Finding the share of V replaced by Ta that gives V (bcc) a wanted entropy at 298 K

At which share of V replaced by Ta does the entropy at 298 K of V (bcc) reach 43 J/(K·mol of atoms), within 1 J/(K·mol of atoms)? This is answered with PET-OMAD-S calculations in UPET 0.3.1. The available settings are 25, 50, 75 and 100 %. Runs at other values are not possible.

The first run, at 50 %, gives 37 J/(K·mol of atoms). Too low. One run alone does not tell which way to move, so a second run follows at 75 %, giving 40 J/(K·mol of atoms). The linear estimate from the last two runs is about 100 %. The nearest setting that can be used is 100 %. It gives 43 J/(K·mol of atoms). This is within the tolerance, so the search stops here.

The following table sets out each of these runs in the order in which it was made.

| share replaced (%) | entropy at 298 K (J/(K·mol of atoms)) |
|---|---|
| 50 | 37 |
| 75 | 40 |
| 100 | 43 |